We ask at which biaxial strain in the (001) plane the density of states near the Fermi level of Fe3Co2Ni (Cmmm) reaches 0.894 states/eV per atom, within 0.010 states/eV per atom, and answer with PBE calculations in GPAW 26.7.0. Runs are available at -2, -1, 0, +1 and +2 % and at no other setting.

The search begins at 0 %, which gives 0.970 states/eV per atom. This is too high, and one run does not show which way to go, so we try -1 % next. It gives 0.919 states/eV per atom. The last step goes the right way but not far enough, so we continue to -2 %. It gives 0.891 states/eV per atom. This falls inside the tolerance, and no further run is needed. From an interpolation between the runs, we estimate that -1.89 % gives exactly 0.894 states/eV per atom.